## Surface energy of BeSe (wurtzite) as a function of thickness of a film with (11-20) faces

The aim of this series of runs is to find the thickness of a film with (11-20) faces at which the surface energy of BeSe (wurtzite) reaches 0.587 J/m², within 0.002 J/m². Each run is a PBE calculation in SIESTA. Runs can be carried out at 3.7, 7.3, 11 and 14.6 Å and at no other settings.

The search begins at 11 Å, where the result is 0.593 J/m².

Being too high, this first value calls for a second run to find the direction. At 7.3 Å the result is 0.588 J/m².

With this the search was complete, since the result is within the tolerance.